## A search among crystals that contain lanthanum for a chosen density

Using PBE in VASP, I calculated the density for one candidate at a time, to find which of 11 crystals that contain lanthanum reaches 6.49 g/cm³ within 0.07 g/cm³. The table below lists the mean atomic mass of each candidate, which was known beforehand:

```
candidate	structure	mean atomic mass (u)
NaLaHfNbO6	F-43m	52.93
KLaTi2O6	Amm2	36.97
LaSO	Cmce	62.32
La2PdO4	Cmce	64.03
La3TiAl2O9	P-3m1	44.17
LaZnSbO	P4/nmm	85.51
La2YAl3O9	Cmmm	39.44
LaYScSbO6	R3	49.05
La2CdCu2	Cmmm	103.46
La2MnFeSn2	P-4m2	104.34
La2Pt2SiGe	Pmm2	128.12
```

To choose the next candidate, I relied on earlier results for crystals that contain lanthanum: those with a higher mean atomic mass mostly show a higher density.

I began with LaSO, whose density came out as 5.27 g/cm³. Since this falls short of the target, I turned to a crystal with a higher mean atomic mass, namely LaZnSbO (85.51 u), and obtained 6.53 g/cm³. This is the crystal I was looking for, so the search ends here.